Which of the crystals of three elements reaches a target band gap

Among 12 crystals of three elements, we look for a crystal whose band gap equals 2.452 eV within 0.100 eV. Each candidate is calculated in turn with HSE03 in the unnamed plane-wave code. We use crystal structures that were previously relaxed with PBEsol.

We list the known mean atomic mass of all candidates below.

```
candidate                  mean atomic mass (u)
Ca2GeO4 (P-3m1)                            31.0
SrTiO3 (I4/mcm)                            36.7
ZnCdO2 (Pmn2_1)                            52.4
Ce3SnO8 (C2/m)                             55.6
PbTiO3 (cubic perovskite)                  60.6
Ni2SeS (P-6m2)                             57.1
Cu2IBr (P3m1)                              83.5
Hg3BN3 (P4/mmm)                            93.5
RbV2O5 (Pmmn)                              33.4
TaVO4 (Cmc2_1)                             49.3
BC2N (Pmm2)                                12.2
GaRu3Ge2 (P6/mmm)                          86.4
```

We rely on earlier results for crystals of three elements, in which a higher mean atomic mass mostly accompanies a smaller band gap, to select among the candidates.

For Cu2IBr, the first candidate, we obtain a band gap of 1.982 eV. The value falls short of the target, and we choose PbTiO3, whose mean atomic mass is lower at 60.6 u. It gives 2.500 eV. With this result, the search finds the crystal that matches the target of 2.452 eV.